This section describes a search for the biaxial strain in the (10-10) plane at which the calculated density of Li2MgPb (P6_3/mmc) equals 4.705 g/cm³ within 0.020 g/cm³. All runs used PBEsol as implemented in GPAW. Runs are available at -2.4, -1.2, 0, +1.2 and +2.4 % and at no other settings.

Starting at 0 %, we obtain 4.610 g/cm³. The value obtained so far is too low. Since stretching a crystal usually lowers its density, the next run was made at -2.4 %, which gives 4.789 g/cm³. A straight line through the last two runs reaches the target at about -1.3 %. The nearest available setting is -1.2 %, which gives 4.700 g/cm³. With the target of 4.705 g/cm³ now matched within the tolerance, the search ends after three runs.

All runs described above are summarised below, in the order in which they were performed.

| strain (%) | density (g/cm³) |
|---|---|
| 0 | 4.610 |
| -2.4 | 4.789 |
| -1.2 | 4.700 |